# Biaxial strain in the (001) plane as a control on the mean nearest-neighbour distance of LiPN2 (I-42d)

We sought the biaxial strain in the (001) plane at which the mean nearest-neighbour distance of LiPN2 (I-42d) reached 1.7446 Å to within 0.0004 Å, using PET-MAD-S 1.6 calculations in UPET 0.3.1. Runs were possible only at -1.5, -1, -0.5 and 0 %.

We started at 0 %, which gave 1.7508 Å. Because stretching a crystal usually moves its atoms apart, and the value so far was too high, we moved to -1 %. It gave 1.7448 Å. The value was within the tolerance, which ended the search.